# Finding the biaxial strain in the (001) plane that sets the volume per atom of Cs2BrCl (P4/mmm)

We look for the biaxial strain in the (001) plane at which Cs2BrCl (P4/mmm) has a volume per atom of 36.7 Å³. A deviation of up to 0.1 Å³ is accepted. Each run is a PBEsol calculation with VASP. Runs can be done at 0, +1.2, +2.4 and +3.6 % and nowhere else. Any answer has to come from one of these settings.

At 0 %, the first calculation gives 36.0 Å³. The search stands at a value that is too low. It is known that stretching a crystal usually gives it more volume. Following that, the next setting is +1.2 %. It gives 36.6 Å³. That is within the tolerance of the target. The search ends here.